### Identification of a crystal with a target Fermi velocity among crystals of three elements

Among 12 crystals of three elements, one is to be found whose Fermi velocity equals 4.7 ×10⁵ m/s within a tolerance of 0.1 ×10⁵ m/s. The candidates are calculated one after another, with TM in VASP.

Earlier calculations provide the volume per atom for every candidate, as given in the following table.

| candidate | volume per atom (Å³) |
|---|---|
| MnAlNi2 (Heusler) | 11.70 |
| NbPtRu2 (P4/mmm) | 14.68 |
| Fe2PtSn (F-43m) | 14.66 |
| PtRhSi (half-Heusler) | 14.69 |
| CuPdO2 (R-3m) | 11.09 |
| TaMoN2 (P-6m2) | 10.46 |
| VMoB2 (Amm2) | 9.63 |
| VCrB2 (Amm2) | 8.55 |
| Sc2AsSe (R-3m) | 20.18 |
| LiMgSb (half-Heusler) | 20.53 |
| CoPtSi (half-Heusler) | 13.48 |
| Al2SbAs (P4/mmm) | 20.39 |

Among crystals of three elements, a larger volume per atom has mostly been found to go with a higher Fermi velocity. The choice of candidates is guided accordingly.

VMoB2 is calculated first. The result is 4.5 ×10⁵ m/s. A value below the target calls for a crystal with a larger volume per atom. The choice falls on TaMoN2 (10.46 Å³), which yields 4.7 ×10⁵ m/s. For TaMoN2, a value of 4.7 ×10⁵ m/s is found, which meets the target. The search is therefore complete after two runs.